Search among crystals of space group Amm2 for a wanted band gap

The question was which of 13 crystals of space group Amm2 would give a band gap of 1.3 eV, with a tolerance of 0.1 eV. Candidates were calculated one after the other with PBEsol in Quantum ESPRESSO 7.5. The table below gives the formation energy for each candidate, taken from calculations made earlier.

```
candidate,formation energy (eV/atom)
Mo2Si3Ge,-0.494
Mg3CdH6F2,-0.869
SrTiO3,-3.277
NaTaS3,-0.897
Cd2Hg2TeSeS2,-0.327
BaSrZr2O6,-3.372
Ga4AsP3,-0.376
Co2NiPt,-0.070
K3Ta2NbB2O12,-2.673
SnPbO3,-1.416
NbTlPb2O6,-1.559
Mg5Al3,0.017
Li8SiSnO8,-2.160
```

The choice of the next candidate followed earlier results for crystals of space group Amm2, in which a higher formation energy was mostly accompanied by a smaller band gap.

The first candidate was SrTiO3, whose band gap came out at 1.9 eV.

Because the last result was too high, K3Ta2NbB2O12, with a higher formation energy of −2.673 eV/atom, was calculated next and gave 2.4 eV.

Against expectation from the rule of thumb, the value for K3Ta2NbB2O12 moved away from the target, so other factors besides formation energy played a part. The search was continued. Since the value was too high, the next candidate had a higher formation energy. This was NbTlPb2O6, with a formation energy of −1.559 eV/atom, and it gave 1.3 eV.

That result matched 1.3 eV within the tolerance, so the search stopped after three runs.